The question is at which biaxial strain in the (001) plane the band gap of LaAlO3 (I4/mcm) comes to 6.113 eV, within 0.010 eV. It was answered by calculations with PBE0@PBE using GPAW. Before the present calculations, all structures had been relaxed using PBE. Results can be obtained at 0, +1, +2 and +3 %, and at no other settings.

The first run, at 0 %, gave 5.940 eV. With the first run placed at the end of the range and its value found to be too low, the settings on one side were excluded. The calculation at +2 % followed and gave 6.150 eV. With the target enclosed by the runs at 0 % and +2 %, the setting +1 % was chosen in between. It yielded 6.079 eV. The search ended without a suitable setting. The target of 6.113 eV lies between the results for the neighbouring settings +1 % and +2 %, but neither is within the tolerance. The closer of the two is +1 %, with 6.079 eV, and a straight line between the two results reaches the target at about +1.5 %.